# Which of the crystals of space group R3m has the wanted formation energy?

The goal is a formation energy of -1.5232 eV/atom, within 0.0700 eV/atom. The candidates are 14 crystals of space group R3m. We calculate them one after the other with PBE, using CP2K. Here is the volume per atom for each candidate, taken from earlier calculations.

```
candidate    volume per atom (Å³)
BaNb3O6                      12.8
LiCuIBr                      27.4
CoNiRu2Si8                   14.1
HfTi2Nb2N5                   10.6
SnPb3                        42.3
CdHg4S5                      27.0
Zr2Si3Ge5                    24.6
Zr2CN                        16.0
TiTaC                        13.6
Zr2Si3Ge3C2                  18.1
Hg5Se2S3                     28.7
Sb2AsP                       29.3
HfCrCN                       10.7
CdPbTe2                      42.4
```

Among crystals of space group R3m, the formation energy is mostly higher where the volume per atom is larger. This is known from earlier results. We choose candidates with it in mind.

First we calculate Zr2Si3Ge5. Its formation energy is 0.1704 eV/atom.

This is too high. So we pick a crystal with a smaller volume per atom: HfCrCN, with 10.7 Å³. It gives -0.8845 eV/atom.

The result is too high. Next comes a crystal with a smaller volume per atom. We take HfTi2Nb2N5 (10.6 Å³) and get -1.4923 eV/atom.

So this crystal is the one we wanted. We stop.